## Target density of TiNbMo2S8 (P3m1): search over biaxial strain in the (0001) plane

At which biaxial strain in the (0001) plane does the density of TiNbMo2S8 (P3m1) reach 4.43 g/cm³, within 0.01 g/cm³? Calculations with PBE+D3(BJ) in VASP 6.6.1 answer this. No settings other than -1, 0, +1 and +2 % are available for runs.

At 0 % the result is 4.58 g/cm³.

The value so far is too high. Since stretching a crystal usually lowers its density, the next run uses +2 %, which gives 4.43 g/cm³. That is close enough to the target, so the search stops here.